Among 8 crystals of space group Cmmm, we look for one with an effective electron mass of 0.29 mₑ within 0.02 mₑ, calculating the effective electron mass with LDA in Quantum ESPRESSO for one candidate at a time. The following table shows the minimum direct gap of each candidate, taken from earlier calculations.

```
candidate   minimum direct gap (eV)
ScAlIn2N4                     1.213
TiPbO4                        0.890
BaZr2PbO6                     3.340
ZrGeO4                        1.380
TiSiO4                        1.038
ScAlGa2N4                     0.520
HfGeO4                        1.668
HfTi2Pb3O9                    2.089
```

Earlier results establish a rule that holds for crystals of space group Cmmm: the minimum direct gap and the effective electron mass mostly rise together. This rule steers the search. The first candidate is HfTi2Pb3O9, and its effective electron mass comes out as 0.69 mₑ. We continue with ScAlGa2N4, whose minimum direct gap is smaller at 0.520 eV, because the last result is too high. This yields 0.21 mₑ. A straight line through the last two results puts the target at a minimum direct gap of about 0.781 eV. Of the remaining candidates, TiPbO4 comes closest, with 0.890 eV, and gives 0.29 mₑ. With this value within the tolerance, the search has found its crystal after three runs.